Which of 14 tungsten vacancies has a defect formation energy of 6.08 eV, within 0.10 eV? We calculate the defect formation energy with rev-vdW-DF2 in VASP, one candidate at a time. We start from the outward shift of the neighbours of each candidate, which earlier calculations provide. The values are collected below.

```
candidate    crystal structure                                                                 defect  mean outward shift of neighbours (Å)
W3Se2S4                     Cm                     W vacancy (next to 5 S and 1 Se), cell of 26 atoms                                -0.002
W2TeSe3                   P3m1                              W vacancy (site 3 of 4), cell of 35 atoms                                -0.052
NbWS4                    P-6m2                                            W vacancy, cell of 23 atoms                                 0.044
WSe2                  P6_3/mmc  W vacancy, +0.5% biaxial strain in the (0001) plane, cell of 23 atoms                                -0.029
ZrWSeS3                   P3m1                                            W vacancy, cell of 23 atoms                                 0.103
W3MoTe8                  P-6m2                              W vacancy (site 2 of 2), cell of 35 atoms                                -0.070
W2Te2SeS                  P3m1                     W vacancy (next to 3 S and 3 Se), cell of 23 atoms                                 0.038
W3MoSe4S4                 Pmm2                              W vacancy (site 1 of 3), cell of 23 atoms                                 0.032
W2Mo2Te5Se3               P3m1                             W vacancy (next to 6 Te), cell of 35 atoms                                -0.093
NbWTeS3                   P3m1  W vacancy, +0.8% biaxial strain in the (0001) plane, cell of 23 atoms                                -0.011
WMoO4                    P-6m2    W vacancy, +2% biaxial strain in the (0001) plane, cell of 23 atoms                                 0.102
W2TeSe2S                  P3m1                    W vacancy (next to 3 Se and 3 Te), cell of 23 atoms                                -0.002
NbWTe3S                   P3m1                                            W vacancy, cell of 23 atoms                                 0.008
W3MoS8                    Pmm2                              W vacancy (site 3 of 3), cell of 23 atoms                                 0.006
```

Earlier results for tungsten vacancies show that those with a larger outward shift of the neighbours mostly have a higher defect formation energy. We use this to guide the choice.

For the W vacancy in W3MoTe8, our first candidate, the calculation gives 2.82 eV. The result is below the target. We therefore pick a crystal with a larger outward shift of the neighbours, the W vacancy in NbWS4 (0.044 Å), and get 6.08 eV. That meets the target of 6.08 eV within the tolerance, so this is the crystal we wanted.